Search over biaxial strain in the (0001) plane for a prescribed minimum direct gap of ZrSiC2 (R3m)

At which biaxial strain in the (0001) plane does the minimum direct gap of ZrSiC2 (R3m) come to 1.86 eV within 0.01 eV? This was determined from a series of HSE06@PBE calculations performed with GPAW 26.7.0. The crystal structures had previously been relaxed with PBEsol. Runs are available at 0, +1.2, +2.4 and +3.6 % and at no other settings.

A calculation at 0 % gives a value of 1.80 eV.
Since the first run was made at an extreme setting and the value obtained was too low, the remaining settings all lie on one side. Of these, +1.2 % is the next, and it gives 1.86 eV.
As this falls within the tolerance, the search stops, having taken two runs in total.